Question: at which biaxial strain in the (0001) plane does YB2 (P6/mmm) reach a Fermi velocity of 6.024 ×10⁵ m/s, to within 0.002 ×10⁵ m/s? The answer comes from PBEsol calculations run in FLEUR MaX-R8.1. For the structures, we relied on a prior relaxation with PBE. The available runs cover -2, -1, 0, +1 and +2 %, and nothing in between or beyond.

Starting at -1 %, we get 5.987 ×10⁵ m/s. This is too low. A single run can't tell us which way to move, so the next run is at -2 %, giving 5.925 ×10⁵ m/s.

A straight line through the last two runs reaches the target at about -0.4 %. The nearest available setting is 0 %, which gives 6.012 ×10⁵ m/s. That moved toward the target but fell short, so we continue to +1 % and get 6.023 ×10⁵ m/s. This lands within the tolerance around the target of 6.024 ×10⁵ m/s, so no further runs are needed.

To keep track, the runs above are listed again in the table, in the same order in which they were made.

```
strain (%)  mean Fermi velocity (×10⁵ m/s)
-1                                   5.987
-2                                   5.925
0                                    6.012
1                                    6.023
```